One at a time, 12 crystals that contain indium are examined with PBE in GPAW 26.7.0 to find a crystal whose mean nearest-neighbour distance comes to 2.7351 Å, within 0.0400 Å.

As a guide, the following table gives the mean atomic mass of each crystal, already known.

| candidate | mean atomic mass (u) |
|---|---|
| In2Cu2Te2SeS (P1) | 90 |
| InSn4 (Ccce) | 118 |
| ScInSi2O7 (C2) | 30 |
| KInTe2 (I4/mcm) | 102 |
| GaIn2SbAs2 (Imm2) | 95 |
| YAl2In3N6 (Cm) | 48 |
| Ga3InSb2As2 (Amm2) | 90 |
| AlInTe3 (P6_3/mmc) | 105 |
| Ga2InSbAs2 (P3m1) | 88 |
| GaInTeSe (Fmmm) | 98 |
| ScInCdC2 (P-4m2) | 59 |
| Al2InN3 (P-3m1) | 35 |

For crystals that contain indium, earlier work suggests a general tendency: where the mean atomic mass is higher, the mean nearest-neighbour distance is mostly larger as well. The search makes use of this.

For In2Cu2Te2SeS, the first crystal examined, the result is 2.4683 Å. Too low, then. Moving to a higher mean atomic mass leads to AlInTe3 (105 u), for which the calculation returns 2.8137 Å. The target should lie near a mean atomic mass of 102 u, by a straight line through the last two results. KInTe2 has 102 u, the nearest value left. The calculation gives 3.0674 Å. Here the rule of thumb fails: KInTe2 moves the result away from the target, showing that the mean atomic mass does not tell the whole story. The search carries on. Since the value is too high, the next candidate should have a lower mean atomic mass. GaIn2SbAs2, with 95 u, gives 2.6404 Å. A linear estimate from the last two results gives a mean atomic mass of about 97 u. GaInTeSe is nearest among those left. Its mean atomic mass is 98 u, and it gives 2.7352 Å. This is the crystal the search was meant to find, and it took five runs to reach it.